For Pt4Te3Se4S (Cm), the biaxial strain in the (001) plane is varied until the density comes within 0.030 g/cm³ of 9.468 g/cm³. All runs use PBE+D3(BJ) in VASP. Calculations can be run at 0, +1.2, +2.4 and +3.6 % and at no other settings.

At +1.2 %, the first result is 9.653 g/cm³.

The last result was too high. The choice of the next setting follows from the fact that stretching a crystal usually lowers its density. That setting is +2.4 %. It yields 9.470 g/cm³. The search ends here, after two runs. The result is within the tolerance.